## Screening films that contain silicon by density of states near the Fermi level

Here is the search for a density of states near the Fermi level of 0.818 states/eV per atom, within 0.030 states/eV per atom, among 13 films that contain silicon. Each candidate was calculated in turn with PBEsol in VASP. Earlier calculations already give the mean nearest-neighbour distance of every candidate, listed below.

```
candidate        crystal structure                    film  mean nearest-neighbour distance (Å)
NiPtSi2(100)                Pmn2_1                  14.0 Å                                2.315
TiNi2SiGe2(110)                  –  8 Å, Ti at the surface                                2.335
CoNi2Si6(001)                 Immm                  22.6 Å                                2.297
PdPtSi2(010)                Pmn2_1                  16.7 Å                                2.413
SrHfRu4Si4(010)               C2/m                   4.1 Å                                2.418
NiPdSiGe(100)               Pmn2_1                  10.0 Å                                2.334
MgIr2Si(110)               Heusler                   8.4 Å                                2.527
TiPtSi2(100)                Pmn2_1                   4.0 Å                                2.443
Si3C(11-20)                    R3m                   8.2 Å                                1.996
NiSi2(110)                fluorite                  11.5 Å                                2.297
NiSi(010)                     Pmmn                  11.5 Å                                2.310
TiSi(001)                     Pnma                   9.9 Å                                2.449
Si3SnC6(001)                     –  8 Å, Sn at the surface                                1.698
```

Among films that contain silicon, a larger mean nearest-neighbour distance has mostly gone with a higher density of states near the Fermi level in earlier results. That steered which candidate I picked next.

Starting with NiSi2(110), I got a density of states near the Fermi level of 0.262 states/eV per atom.

Too low, so I picked TiSi(001), whose mean nearest-neighbour distance of 2.449 Å is larger. Its result was 0.844 states/eV per atom.

That matches the target of 0.818 states/eV per atom, so the search among the crystals ended here after two runs.